There are 10 crystals of space group I4/mmm to choose from. The aim is a density of 5.127 g/cm³, within 0.200 g/cm³. Candidates are calculated one after the other with CHGNet 0.3.0 in the chgnet package.

Below, the candidates appear with their known mean atomic mass.

```
candidate     mean atomic mass (u)
Ba2Fe2H2Se2O                    62
Ni3Sn                           74
VPd3                            93
TaPd3                          125
Ba2GeO4                         59
CoNi2Si6                        38
Ba2ZrO4                         61
FeNi3                           58
NbPd3                          103
YNi2Ge2                         70
```

Earlier results suggest a rule that holds for crystals of space group I4/mmm. Where the mean atomic mass is higher, the density is mostly higher as well. We follow this rule in choosing candidates.

A first calculation, for TaPd3, gives a density of 13.302 g/cm³.

This is too high. The next candidate should have a lower mean atomic mass. We take FeNi3, with a mean atomic mass of 58 u. It gives 8.792 g/cm³.

The value is too high. A lower mean atomic mass is called for, so CoNi2Si6 comes next (38 u). The result is 4.882 g/cm³.

The search ends here without a match. The results so far, together with the rule that guided the search, place the wanted crystal at a mean atomic mass between 38 u and 58 u. None of the untried candidates lies in that range. The closest result was that of CoNi2Si6, at 4.882 g/cm³.